**ZrHf2TiO8 (P-42m): choosing the biaxial strain in the (001) plane to reach a target volume per atom**

For ZrHf2TiO8 (P-42m), we search for the biaxial strain in the (001) plane that brings the volume per atom to 10.902 Å³ within 0.030 Å³. Each run is a MACE-MPA-0 calculation in MACE 0.3.16. We can run the calculation at -2.4, -1.2, 0, +1.2 and +2.4 %, and at no other setting.

The first run, at 0 %, gives 11.039 Å³. The result so far is too high, and stretching a crystal usually gives it more volume. On that basis the search continues with -1.2 %, which returns 10.889 Å³. This is within the tolerance, so the search ends here. For reference, interpolating between runs gives about -1.10 % as the setting for exactly 10.902 Å³.